At which biaxial strain in the (0001) plane does the density of LiNbO3 (R3c) reach 4.73 g/cm³, within 0.01 g/cm³? PBEsol calculations in the unnamed code answer this. Only the settings -2, -1, 0, +1 and +2 % can be computed.

The first run, at 0 %, gives 4.67 g/cm³.
So far the result is too low. Because stretching a crystal usually lowers its density, the search moves to -2 %. The result there is 4.80 g/cm³.
Drawing a straight line through the last two points puts the target near -0.9 %. At -1 %, the nearest available setting, the value is 4.73 g/cm³.
That result meets the target of 4.73 g/cm³ within the tolerance. The search stops after three runs.

The table gives every run from this text, in order of execution.

| strain (%) | density (g/cm³) |
|---|---|
| 0 | 4.67 |
| -2 | 4.80 |
| -1 | 4.73 |